The question here is which of 13 crystals of space group P4/mmm that contain sulfur has a maximum atomic spin moment of 5.13 μB, within 0.20 μB, with the maximum atomic spin moment calculated for one candidate at a time at the PBE level in VASP 6.6.1.

The density of states near the Fermi level of each candidate is known from earlier calculations and is listed in the following table.

| candidate | DOS within 0.2 eV of the Fermi level (states/eV per atom) |
|---|---|
| KGdRu2S6 | 0.930 |
| VPbSO2 | 0.309 |
| MgVSO2 | 0.257 |
| ScMn2CuS4 | 0.478 |
| Na5NiSO2 | 0.614 |
| VZnSO2 | 0.307 |
| La2AlFeS6 | 0.596 |
| SmTiSO2 | 1.603 |
| CeTiSO2 | 1.323 |
| VCdSO2 | 0.293 |
| LaFeSO2 | 0.578 |
| NaSmS2 | 1.649 |
| SrFeS2N | 0.791 |

For crystals of space group P4/mmm that contain sulfur, earlier results show that the density of states near the Fermi level and the maximum atomic spin moment mostly rise together, with a higher density of states near the Fermi level usually coinciding with a larger maximum atomic spin moment, and the search made use of this.

Beginning with VCdSO2, one obtains a maximum atomic spin moment of 0.89 μB. Because the last value is too low, CeTiSO2 is chosen next for its higher density of states near the Fermi level of 1.323 states/eV per atom, yielding 1.03 μB. As the result falls short of the target, the search turns to a crystal with a higher density of states near the Fermi level, namely NaSmS2 (1.649 states/eV per atom), and obtains 5.17 μB. As this result meets the target within the tolerance, this crystal is the one being looked for, and the search was complete after three runs.